For Hf3SiO8 (P2/m), we seek the pressure giving a volume per atom of 10.92 Å³, with a tolerance of 0.03 Å³, from SevenNet-0 calculations carried out in SevenNet. Calculations are available only at 0, 4, 8 and 12 GPa.

The first run, at 0 GPa, gives 11.46 Å³. The value so far is too high. Since pressure lowers the volume per atom, the next run used 8 GPa, which gave 11.09 Å³. A straight line through the two most recent points meets the target near 11.7 GPa. The run at 12 GPa, the nearest possible setting, yields 10.91 Å³. This value falls within the tolerance, and no further runs are needed.